To find a crystal among 12 films that contain aluminium whose ionisation energy is 6.02 eV, within 0.07 eV, we run r2SCAN calculations in VASP 6.6.1 for one candidate at a time.

For each candidate the band gap is already known from earlier calculations. These values are collected below.

| candidate | crystal structure | film | band gap (eV) |
|---|---|---|---|
| AlIn2Sb3(11-20) | P3m1 | 9.1 Å | 1.1 |
| AlGa4As5(100) | Imm2 | 8.1 Å | 1.4 |
| AlGaIn2P4(010) | Cm | 4.0 Å | 2.3 |
| AlN(001) | rock salt | 6.1 Å | 3.7 |
| AlGa2Sb2As(100) | Imm2 | 6.4 Å | 0.2 |
| AlGa3P2N2(010) | Cm | 3.5 Å | 2.8 |
| AlGa3As2P2(010) | Cm | 5.9 Å | 0.6 |
| Al2PN(11-20) | P3m1 | 8.6 Å | 1.6 |
| AlBSb2(11-20) | R3m | 4.0 Å | 1.3 |
| Al3GaO6(11-20) | R-3 | 4.9 Å | 4.1 |
| AlInO3(11-20) | R3m | 9.7 Å | 1.9 |
| ScAlO3(11-20) | R-3 | 7.5 Å | 3.9 |

In earlier results for films that contain aluminium, the band gap and the ionisation energy mostly rise together, those with a larger band gap having a higher ionisation energy. We follow this trend in choosing.

The search opens with Al2PN(11-20), whose ionisation energy is 5.23 eV. This is too low, so we turn to a crystal with a larger band gap: AlGa3P2N2(010), with 2.8 eV. It gives 6.00 eV. This crystal is the one we were looking for, found after two runs.